Screening films with (11-20) faces by surface energy

Here the target is a surface energy of 3.13 J/m², within 0.09 J/m². There are 10 films with (11-20) faces to choose from. We work through them one at a time with PET-OMat-S in UPET.

Each candidate's mean nearest-neighbour distance is already known from earlier work. Here they are.

```
candidate          crystal structure    film  mean nearest-neighbour distance (Å)
RuMo(11-20)                  WC type  12.3 Å                               2.6513
WN2(11-20)                  P6_3/mmc   7.3 Å                               1.5924
Ni6Pt(11-20)                    R-3m   3.8 Å                               2.3864
AlWCN(11-20)                    P3m1   6.2 Å                               1.9142
ZrTiN2(11-20)                  P-6m2   7.6 Å                               2.0758
HfTi3CN3(11-20)                  R3m   7.7 Å                               2.0534
VN(11-20)                    WC type   8.1 Å                               1.9930
Si2Ge2SnC(11-20)                P3m1   3.8 Å                               2.1420
LiNbS2(11-20)               P6_3/mmc   6.7 Å                               2.4242
Al3GaBiAs3(11-20)                R3m   8.3 Å                               2.5080
```

We use a rule from earlier results for films with (11-20) faces. A larger mean nearest-neighbour distance usually comes with a lower surface energy. This guides the choice.

First up is Ni6Pt(11-20), with a result of 2.22 J/m². That is too low. So we pick a crystal with a smaller mean nearest-neighbour distance: ZrTiN2(11-20), whose mean nearest-neighbour distance is 2.0758 Å. It gives 2.08 J/m². Against the rule of thumb, ZrTiN2(11-20) takes us further from the target. The mean nearest-neighbour distance is clearly not the only factor. We keep going. A smaller mean nearest-neighbour distance should bring the value up. So we try AlWCN(11-20), at 1.9142 Å. The result is 1.60 J/m². The result for AlWCN(11-20) moved away from the target, against the rule of thumb. So the mean nearest-neighbour distance is not all that counts. We carry on. A smaller mean nearest-neighbour distance should bring the value up. So we try WN2(11-20), at 1.5924 Å. The result is 3.19 J/m². So this crystal is the one sought. We stop here.